In this exercise we search among 9 crystals that contain iodine for one whose elastic constant C13 is 11.9 GPa within 0.6 GPa. Each candidate is calculated in turn with PBE in GPAW. From earlier calculations we have the formation energy for each candidate. These values are shown below.

| candidate | structure | formation energy (eV/atom) |
|---|---|---|
| Na3ICl2 | P-3m1 | -1.67 |
| RbNaHI | P4mm | -0.79 |
| Rb3I2Br | P-3m1 | -1.70 |
| Cs2IF | P4/mbm | -2.08 |
| Mg4PI5 | P-62m | -0.93 |
| CsInI2 | P-3m1 | -1.10 |
| NaCuI2 | P4/mmm | -0.62 |
| CsRbI2 | R-3m | -1.66 |
| Mg2CdPI2Cl | P4/mmm | -0.73 |

The search is guided by a trend seen in earlier results for crystals that contain iodine. In these, the ones with a higher formation energy mostly have a higher elastic constant C13 as well.

1. We start with NaCuI2, for which the calculation gives 18.7 GPa.
2. Since the result is too high, we choose CsInI2, whose formation energy of -1.10 eV/atom is lower. The calculation gives 8.4 GPa.
3. Joining the last two results by a straight line, we expect the target near a formation energy of -0.94 eV/atom. The closest remaining candidate is Mg4PI5, at -0.93 eV/atom, which yields 11.5 GPa.

This crystal is therefore the one we were looking for.